**A target density among crystals of space group R-3 that contain oxygen**

Among 9 crystals of space group R-3 that contain oxygen, one with a density of 4.529 g/cm³ is sought, within 0.100 g/cm³. The candidates are calculated one by one with PBEsol in VASP.

Each candidate has a known mean atomic mass. These values are listed here.

| candidate | mean atomic mass (u) |
|---|---|
| AlInO3 | 38 |
| KTaO3 | 54 |
| GaFeO3 | 35 |
| LuGaO3 | 59 |
| CaLu2FeO6 | 54 |
| MgSnB2O6 | 26 |
| Li2MoGeO6 | 28 |
| Mg6WTeO12 | 32 |
| MnFeBi2O6 | 62 |

Among crystals of space group R-3 that contain oxygen, a higher mean atomic mass usually goes with a higher density. The search uses this to pick the next candidate.

1. The first candidate is GaFeO3. Its density comes out as 5.828 g/cm³.
2. The value exceeds the target. The search moves to a lower mean atomic mass. MgSnB2O6 has 26 u and gives 4.499 g/cm³.

This crystal meets the target. No further candidates were checked.